There are 12 crystals that contain neodymium. We need one with a maximum zone-centre phonon frequency without LO shift of 237.7 cm⁻¹ within 20.0 cm⁻¹. Each candidate is run separately with MACE-MPA-0 in MACE 0.3.16. Earlier calculations give the volume per atom of each candidate:

| candidate | structure | volume per atom (Å³) |
|---|---|---|
| NdNiAuSi3 | P-6m2 | 17.100 |
| LaNdAg2O4 | I-4m2 | 16.627 |
| NdGdV2O6 | P4/mmm | 12.107 |
| NdGaGe | P-6m2 | 22.230 |
| Ba2NdIn | Heusler | 39.911 |
| CsNdNi4As4 | C2/m | 19.734 |
| NaNdTa2O6 | Fm-3m | 12.944 |
| NdCuO2 | I4_1/amd | 15.382 |
| Na2LaNdO4 | I-4m2 | 16.214 |
| Nd2TiAlO6 | P4/mmm | 11.542 |
| LaNdO3 | P3m1 | 16.073 |
| NdAgO2 | I4_1/amd | 16.235 |

The choice follows a trend seen in earlier results. For crystals that contain neodymium, those with a larger volume per atom mostly have a lower maximum zone-centre phonon frequency without LO shift.

Ba2NdIn is calculated first and gives 69.2 cm⁻¹. Too low, so we look for a smaller volume per atom. NdGaGe has 22.230 Å³. It gives 250.6 cm⁻¹. This is the crystal in question, and the search is done.